### Finding the biaxial strain in the (111) plane that sets the in-plane stress of MgO (rock salt)

We look for the biaxial strain in the (111) plane at which MgO (rock salt) has an in-plane stress of -2.8 GPa, within 0.6 GPa. The runs use PET-OMat-S in UPET 0.3.1. The search is limited to -1.6, -0.8, +0.8 and +1.6 %. Runs at other settings are not possible.

A first calculation at +1.6 % returns 5.6 GPa.

The current value is too high, and more stretching needs more tensile stress. We therefore try -0.8 % and get -3.1 GPa.

This is within the tolerance, so the search ends.